Target: a minimum direct gap of 1.64 eV (within 0.01 eV) for LiCuS (P6_3/mmc). The biaxial strain in the (0001) plane is varied and each setting is calculated with HSE06 in PySCF. Before these calculations, all structures had been relaxed with PBE. The entries for this crystal cover 0, +1, +2 and +3 % and no other settings.

First run: 0 %, giving 1.76 eV. A value above the target at the end of the range leaves only one direction open. The run with +1 % comes next and gives 1.70 eV. By linear estimate from the last two runs, the target lies near +2.0 %. The run at +2 %, the closest setting available, gives 1.64 eV. This satisfies the tolerance. No more settings are tried.